Using PBEsol in the unnamed plane-wave code, the strain normal to the plane of ZrTi2Pb3O9 (Pmm2) is calculated at several values of the biaxial strain in the (001) plane until it comes to −0.81 %, within 0.20 %. The calculations are limited to -1, -0.5, +0.5 and +1 %, and no other settings are possible.

At +1 % the result is −1.72 %. The value so far is too low. Since a crystal that is stretched in a plane usually gets thinner across it, the next setting should lie on the side that corrects this, so the next run uses +0.5 %. It gives −0.92 %. The result falls within the tolerance. No further runs are needed.